The shear strain between [110] and [001] at which AlAs (zinc blende) attains a chosen minimum direct gap

We ask at which shear strain between [110] and [001] the minimum direct gap of AlAs (zinc blende) reaches 2.175 eV, within 0.020 eV, and answer this with r2SCAN calculations in VASP 6.6.1. Runs are available at 0, +2.25, +4.5 and +6.75 % and at no other settings.

The first run, at 0 %, gives 2.637 eV. Because the first run was already at a limit of the range and came out too high, the remaining choices all fall on one side. +4.5 % was next in line and produced 2.365 eV. The linear estimate based on the last two runs is about +7.6 %. Running at +6.75 %, the nearest setting on offer, gives 2.175 eV. This is close enough to 2.175 eV to satisfy the tolerance, and the search stops at this point.